### The minimum direct gap of crystals of space group C2 and the choice of a candidate

Among 8 crystals of space group C2, one with a minimum direct gap of 0.6 eV to within 0.1 eV is sought. Each candidate in turn is calculated with PBEsol in GPAW.

The mean atomic mass of each candidate is already known and is listed below.

| candidate | mean atomic mass (u) |
|---|---|
| GeSnO4 | 43 |
| HfSi2GeO8 | 36 |
| Zn2Si2As3P | 55 |
| Mg2Cd2Te3Se | 92 |
| MgGe2SnO7 | 36 |
| K6HS2Cl | 34 |
| ZnIn2Te2Se2 | 101 |
| BiSbS3 | 85 |

For crystals of space group C2, previous results indicate that the minimum direct gap is mostly smaller where the mean atomic mass is higher. The search uses this to select candidates. The first candidate is K6HS2Cl, whose minimum direct gap comes out as 2.3 eV. The result is too high. The next candidate therefore has a higher mean atomic mass: BiSbS3, at 85 u, which gives 1.1 eV. The value exceeds the target, so the search moves to a higher mean atomic mass, taking Mg2Cd2Te3Se (92 u). Its result is 1.4 eV. The result for Mg2Cd2Te3Se moved away from the target, against the rule of thumb, so the mean atomic mass is not all that counts. The search goes on. To bring the value down, a crystal with a higher mean atomic mass is needed. ZnIn2Te2Se2, with 101 u, gives 0.6 eV. This crystal meets the target, and the search ends after four runs.